Screening crystals of the Cu3Au type that contain platinum by density

The aim is to find, among 11 crystals of the Cu3Au type that contain platinum, one with a density of 15.820 g/cm³, give or take 0.200 g/cm³. Candidates are calculated one by one with SevenNet-0 in SevenNet 0.13.0.

Already known for all candidates is the mean atomic mass, listed below.

| candidate | mean atomic mass (u) |
|---|---|
| AuPt3 | 196 |
| ScPt3 | 158 |
| Co3Pt | 93 |
| LuPt3 | 190 |
| GaPt3 | 164 |
| Pd3Pt | 129 |
| InPt3 | 175 |
| Pt3Sn | 176 |
| FePt3 | 160 |
| Cu3Pt | 96 |
| Au3Pt | 196 |

The choice is guided by a trend seen earlier for crystals of the Cu3Au type that contain platinum: those with a higher mean atomic mass tend to have a higher density.

First up is Co3Pt, which gives 12.665 g/cm³.

Below target. Next is Pd3Pt, chosen for its higher mean atomic mass (129 u), and it gives 13.783 g/cm³.

Since the value falls short, we turn to ScPt3, with a higher mean atomic mass of 158 u. The result is 16.250 g/cm³.

The results so far, together with the search rule, narrow the wanted mean atomic mass to between 129 u and 158 u. Unfortunately, no candidate left to try falls there, so the search ends here. The closest value we saw was 16.250 g/cm³, for ScPt3.